Target: a band gap of 0.32 eV for Ga5As4P (R3m), within 0.01 eV. To get there, the biaxial strain in the (0001) plane is changed and each run is calculated in VASP with PBE. We can set up runs at -1, -0.5, 0, +0.5 and +1 % and at no other setting.

First run at -0.5 %: 0.40 eV. With the value above target, the next run goes to -1 % to see the trend. It gives 0.43 eV.

A straight line through the last two runs reaches the target at about +0.83 %. The nearest available setting is +1 %, which gives 0.26 eV. On a linear estimate the target lies at about +0.29 %. The closest setting that can be run is +0.5 %: 0.32 eV. Target reached, and the search ends after four runs.